Target: formation energy of 0.20 eV/atom, tolerance 0.05 eV/atom, among 11 crystals that contain molybdenum. Formation energy is computed per candidate, using PBE in the unnamed plane-wave code.

Mean nearest-neighbour distance of the candidates, from earlier calculations:

```
candidate          mean nearest-neighbour distance (Å)
Al10WMo (P312)                                  2.7544
ZrMoN2 (P-3m1)                                  2.2286
Ru6MoSi6 (P6/mmm)                               2.4266
Cs2HgMoF6 (Fm-3m)                               2.4018
TaWMo2As4 (Pmm2)                                2.5715
TaNbMoSi6 (P2)                                  2.5642
Ta2Mo3 (Fmmm)                                   2.7284
MoTeO6 (I4/m)                                   1.9030
NbMoN2 (P3m1)                                   2.1861
Fe3Mo3Sn2 (P-6m2)                               2.6178
ZrMoN2 (R-3m)                                   2.2272
```

Guide for the selection: in earlier results for crystals that contain molybdenum, mean nearest-neighbour distances and formation energies mostly rise together.

Starting with ZrMoN2 (P-3m1), the formation energy comes out as -0.81 eV/atom. Result too low. Next candidate Fe3Mo3Sn2, mean nearest-neighbour distance 2.6178 Å, larger than before. Result 0.17 eV/atom. That matches the target of 0.20 eV/atom, so this crystal is the answer. Search closed after two runs.